Here is how I looked for the share of O replaced by Se that brings the volume per atom of ZnO (P4_2/mnm) to 21.3 Å³, within 0.6 Å³. All runs used PBE in VASP 6.6.1. For the setting itself, the options are limited to 0, 25, 50, 75 and 100 %.

First I tried 25 % and got 15.4 Å³. The value was below the target, so I added a run at 0 % to see the direction. That gave 13.0 Å³. The last two runs, joined by a straight line, point to roughly 86 %. I used 75 %, the closest available, and it gave 21.4 Å³. This lands close enough to the target of 21.3 Å³, and the search ended after three runs.

All of the runs above are collected here in the order I ran them.

| share replaced (%) | volume per atom (Å³) |
|---|---|
| 25 | 15.4 |
| 0 | 13.0 |
| 75 | 21.4 |